The lattice parameter a of K2TaNbO6 (Fm-3m) is to be brought to 7.9568 Å, within 0.0050 Å, by adjusting the share of K replaced by Na. Each run is a PBE calculation in VASP. Calculations are available at the following settings only: 0, 25, 50, 75 and 100 %.

At 25 %, the starting point, the result is 8.0441 Å. The result lies above the target. To learn which way to go, a second calculation is made at 50 %, giving 8.0052 Å.

The straight line through the two most recent results meets the target at about 81 %. The nearest possible setting is 75 %, and it gives 7.9824 Å. Further along in the same direction, at 100 %, the result is 7.9542 Å. That result lies within the tolerance, and the search is complete.

All runs are summarised in the table below, in chronological order.

| share replaced (%) | a (Å) |
|---|---|
| 25 | 8.0441 |
| 50 | 8.0052 |
| 75 | 7.9824 |
| 100 | 7.9542 |